Target: a volume per atom of 15.883 Å³ for Ti2SiGe (P2/m), within 0.040 Å³. Calculations with PBE in CP2K search over biaxial strain in the (001) plane. Runs can be made at -1.5, 0, +1.5 and +3 % and at no other settings.

Run one: +3 %, with 16.189 Å³.

It is known that stretching a crystal usually gives it more volume. With the current value too high, the next setting is +1.5 %, giving 15.904 Å³. That is close enough to 15.883 Å³, within tolerance, so no further run is made.